Which of 12 crystals of space group P-6m2 reaches a minimum direct gap of 4.5 eV, within 0.2 eV? We compute candidates one by one using PBEsol in the unnamed plane-wave code.

For each candidate, the formation energy is already known from earlier calculations. The table collects these values.

| candidate | formation energy (eV/atom) |
|---|---|
| La2BeAs2Te | -0.83 |
| Sc2AgAuO4 | -2.29 |
| CaLa3As3S | -1.31 |
| ScAlGa2O6 | -2.46 |
| HfGeO4 | -2.42 |
| Lu2Cl3F3 | -2.71 |
| K3Li3Bi2 | -0.30 |
| Y5GaN6 | -1.40 |
| HfGaN2F | -1.23 |
| ScAlN2 | -1.51 |
| YAlN2 | -1.14 |
| LaScIn2O6 | -2.30 |

Earlier results for crystals of space group P-6m2 show that those with a higher formation energy mostly have a smaller minimum direct gap. This guides the choice of candidates. We begin the search at Y5GaN6, which yields 1.0 eV. Since the value is too low, we try Lu2Cl3F3, which has a lower formation energy (-2.71 eV/atom). Result: 4.4 eV. This crystal fits 4.5 eV, so the search closes after two runs.